**Search over strain along [100] under uniaxial stress for a target transverse strain of AgMo (Cmmm)**

At which strain along [100] under uniaxial stress does the transverse strain of AgMo (Cmmm) reach -0.731 %, within 0.100 %? Calculations with PBEsol in Quantum ESPRESSO 7.5 are used to find it. The choice of setting is restricted to -3, -1.5, +1.5 and +3 %.

Run 1, at +3 %: -1.504 %. Value too low. The correction follows from the fact that a crystal that is stretched in one direction usually shrinks across it, so -1.5 % is run next and gives 0.712 %. The last two results, joined by a straight line, reach the target at about +1.4 %. At +1.5 %, the nearest available setting, the result is -0.781 %. This matches the target within tolerance. Three runs in total.